# A search of crystals with the half-Heusler structure for a chosen Young's modulus

The question is which of 11 crystals with the half-Heusler structure has a Young's modulus of 145 GPa, within 3 GPa. The Young's modulus is calculated with r2SCAN in VASP 6.6.1, one candidate at a time. For each candidate the volume per atom is already known from earlier calculations, and these values are collected in the following table.

```
candidate	volume per atom (Å³)
YNiBi	22.426
NbFeBi	18.420
PtRhSi	14.825
HfPdSi	18.276
HfNiSn	18.629
NbCoGe	15.170
ZrNiSn	19.056
ScNiBi	20.016
ZrNF	11.588
VFeSb	15.880
TiNiSn	17.185
```

The choice is guided by earlier results for crystals with the half-Heusler structure, in which the Young's modulus mostly falls as the volume per atom rises. Starting with PtRhSi, the calculation gives 227 GPa. Since the result lies above the target, the next candidate should have a larger volume per atom. The crystal ScNiBi, with 20.016 Å³, gives 151 GPa. To bring the result down, a crystal with a larger volume per atom is needed, and YNiBi, with a volume per atom of 22.426 Å³, gives 135 GPa. After three runs, the closest result remains that of ScNiBi, at 151 GPa. The search rule and the values obtained so far indicate that the wanted crystal has a volume per atom between 20.016 Å³ and 22.426 Å³, and as no untried candidate lies in that range, the search ends without a match.